### Matching a wanted maximum gap near the Fermi level among arsenic-doped crystals that contain tellurium

Among 10 arsenic-doped crystals that contain tellurium, I looked for a maximum gap near the Fermi level of 0.70 eV to within 0.03 eV, calculating one candidate at a time with PBEsol in VASP. The table below lists the distance to the site's neighbours for every candidate, taken from earlier calculations.

| candidate | crystal structure | defect | mean distance to neighbours (Å) |
|---|---|---|---|
| ZnCd2Te2Se | P3m1 | As-doped, cell of 24 atoms | 2.568 |
| MgZn2Cd3Te6 | P3m1 | As-doped, cell of 36 atoms | 2.535 |
| GeSb2Te3Se | – | As-doped, sheet, cell of 28 atoms | 2.723 |
| Sb4Te3Se3 | – | As-doped, sheet, cell of 20 atoms | 2.971 |
| Li5GaTeN2 | P4/mmm | As-doped, cell of 36 atoms | 2.777 |
| MgZn5Te6 | Cm | As-doped, cell of 24 atoms | 2.471 |
| CaY2Te2Se2 | P2/m | As-doped, cell of 28 atoms | 2.849 |
| LaCuTeO | P4/nmm | As-doped, cell of 32 atoms | 2.418 |
| Mg2ZnCdTe4 | Cm | As-doped, cell of 32 atoms | 2.559 |
| TiRuTe | half-Heusler | As-doped, cell of 24 atoms | 2.575 |

To pick the next candidate, I leaned on a pattern seen in earlier results for arsenic-doped crystals that contain tellurium: where the distance to the site's neighbours is larger, the maximum gap near the Fermi level is mostly smaller. The search opens with As-doped Li5GaTeN2, whose maximum gap near the Fermi level turns out to be 0.31 eV. That is too low, so next comes a crystal with a smaller distance to the site's neighbours: As-doped TiRuTe, with 2.575 Å. It gives 0.68 eV. This crystal fits the target of 0.70 eV, and I stopped there after two runs.